We are looking among 14 crystals that contain tin for one with a formation energy of -1.443 eV/atom, give or take 0.100 eV/atom. Candidates are calculated one by one with PW91 in SIESTA.

We already have the volume per atom of every candidate from earlier calculations. The table sums it up.

| candidate | volume per atom (Å³) |
|---|---|
| Sc5Sn3 (P6_3/mcm) | 23.68 |
| NaSn2 (I4/mmm) | 28.64 |
| SiSn6Pb5 (P1) | 38.55 |
| Si2SnPb5 (P3m1) | 36.85 |
| Cs2SiSnO4 (P-3m1) | 17.21 |
| LiMgAuSn (F-43m) | 18.93 |
| MgCdAuSn (F-43m) | 21.82 |
| GeSn3O8 (Pmmm) | 12.28 |
| Ba2ZrSnO6 (Fm-3m) | 14.94 |
| ZrSi3GeSnN8 (Pm) | 12.85 |
| Ag2AuSn (Amm2) | 19.82 |
| HfSnO4 (P2_1/c) | 12.90 |
| BaSn2P2 (I4/mmm) | 28.91 |
| SnC (rock salt) | 14.53 |

Within crystals that contain tin, the formation energy is mostly higher when the volume per atom is larger, based on earlier results. We lean on that here. We start with Cs2SiSnO4. Its formation energy is -1.293 eV/atom. That is too high, so we move to a crystal with a smaller volume per atom: SnC, at 14.53 Å³. It gives 1.324 eV/atom. The result for SnC goes the opposite way from what the rule of thumb suggests. Clearly more than volume per atom is at play here. We keep going. Since the value is too high, we try GeSn3O8, which has a smaller volume per atom of 12.28 Å³. Result: -1.469 eV/atom. That matches the target of -1.443 eV/atom, and the search ends with this crystal.